Among 11 crystals that contain tellurium, one with a density of 4.79 g/cm³, within 0.10 g/cm³, is sought. Calculations use rSCAN in VASP 6.6.1, one candidate per run.

Known mean atomic mass for all candidates:

| candidate | mean atomic mass (u) |
|---|---|
| Hg2TeS (P3m1) | 140.21 |
| HgSnTeSe (Pmm2) | 131.47 |
| SnTe2 (Fd-3m) | 124.64 |
| PdTe (zinc blende) | 117.01 |
| MgCd2Te2S (I-4m2) | 89.40 |
| BiTeF (P6_3mc) | 118.53 |
| HgPbTe2 (R-3m) | 165.75 |
| Zr6NiTe2 (P-62m) | 95.69 |
| GeTe (R3m) | 100.11 |
| Mg2TeSe (Pmn2_1) | 63.80 |
| Sn3Te2S (I4/mmm) | 107.23 |

Within crystals that contain tellurium, earlier results link a higher mean atomic mass to a higher density in most cases. The selection relies on this.

Hg2TeS is calculated first. Its density is 7.55 g/cm³.

The result is above the target, so the next candidate has a lower mean atomic mass: MgCd2Te2S, at 89.40 u. It gives 4.76 g/cm³.

This crystal is the one sought. The search is complete.